Search over biaxial strain in the (001) plane for a chosen minimum direct gap of MgO (rock salt)

At which biaxial strain in the (001) plane does the minimum direct gap of MgO (rock salt) come to 5.94 eV, within 0.02 eV? This was answered with LAK calculations in VASP. Runs were possible only at -1.6, -0.8, 0, +0.8 and +1.6 %.

At −1.6 %, the first run gave 6.14 eV. The search opened at an extreme setting. The value there exceeded the target, so the next run moved inward to 0 %, which yielded 5.95 eV. The tolerance was met at this point, and the search for 5.94 eV was complete.